Target: a band gap of 1.87 eV, within 0.10 eV. Candidates: 10 crystals that contain zinc. Method: PBE0 in the unnamed code, one candidate per run. The geometries used here were relaxed with PBEsol in an earlier step. The candidates and their known mean atomic masses:

```
candidate    structure  mean atomic mass (u)
Zn3Hg3Se2S4         P1                 90.34
ZnCdSn2O4         Pmm2                 59.90
Zn3SeS2             Cm                 56.54
TiZnCu2S4       Pmn2_1                 46.07
Na2HfZnO4         C2/m                 44.23
ZnCd2HgS4           Cm                 77.38
MgZnSi2O6         I222                 24.18
TiZnCu2S4        I-42m                 46.07
MgZnTe2            R3m                 86.22
Zn5Te3S2           R3m                 77.38
```

Within crystals that contain zinc, earlier results indicate that the band gap is mostly smaller where the mean atomic mass is higher. This guides which candidate comes next.

The search starts with MgZnTe2, which gives 3.11 eV.

Above the target. Next is Zn3Hg3Se2S4, whose mean atomic mass is higher at 90.34 u, giving 1.88 eV.

With this result, the crystal sought is found after two runs.